Maximum atomic spin moment of ZrCoMoSi2 (I-4m2) as a function of biaxial strain in the (001) plane

The aim is to find the biaxial strain in the (001) plane at which ZrCoMoSi2 (I-4m2) has a maximum atomic spin moment of 0.651 μB within 0.006 μB, using PBEsol calculations in VASP 6.6.1. Runs are available only at -0.5, 0, +0.5 and +1 %.

Run 1 at +0.5 %: 0.689 μB.

Too high, but one run gives no direction. A second run at -0.5 % yields 0.767 μB.

A straight line through the last two runs reaches the target at about +0.99 %. The nearest available setting, +1 %, gives 0.649 μB.

The result matches the target of 0.651 μB within the tolerance, so the search stops after three runs.